**Screening crystals of space group P-6m2 for a given minimum optical phonon frequency**

This search runs through 9 crystals of space group P-6m2 one at a time, calculating the minimum optical phonon frequency with PBE in VASP, until one gives 41 cm⁻¹ within 5 cm⁻¹. The table lists the bulk modulus of every candidate, taken from earlier calculations.

\begin{tabular}{lr}
\hline
candidate & bulk modulus (GPa) \\
\hline
Na6BiSb & 17.9 \\
Ca2SeS & 40.6 \\
HfNbC2 & 263.0 \\
In3I2Br & 14.6 \\
ZrWSi2 & 146.7 \\
Al2CuAgO4 & 155.4 \\
AlGaIn2O6 & 175.3 \\
Nb3CN2 & 296.6 \\
Sr3Se2S & 42.7 \\
\hline
\end{tabular}

Previous results on crystals of space group P-6m2 indicate that the minimum optical phonon frequency is mostly higher when the bulk modulus is higher. This trend directs the search.

For Ca2SeS, the first candidate, the minimum optical phonon frequency is 100 cm⁻¹. Too high. A crystal with a lower bulk modulus is chosen, In3I2Br (14.6 GPa), and gives 24 cm⁻¹. A straight line through the two latest results gives a bulk modulus of about 20.4 GPa. Na6BiSb comes nearest with 17.9 GPa, and its result is 39 cm⁻¹. This crystal is the one sought, and the search stops after three runs.